The biaxial strain in the plane normal to [001] is varied until the pressure of KTaO3 (cubic perovskite) equals 4.45 GPa to within 0.30 GPa. Each run is a calculation with r2SCAN in the unnamed plane-wave code. Runs can be carried out at -1.65, -1.16, -0.97 and +3.15 % only.

The first run, at −0.97 %, gives 3.54 GPa.

With the value too low, the relation that stretching a crystal lowers the pressure in it determines the side on which to continue. The run at −1.16 % returns 4.28 GPa. This result is within the tolerance, and the search ends after two runs.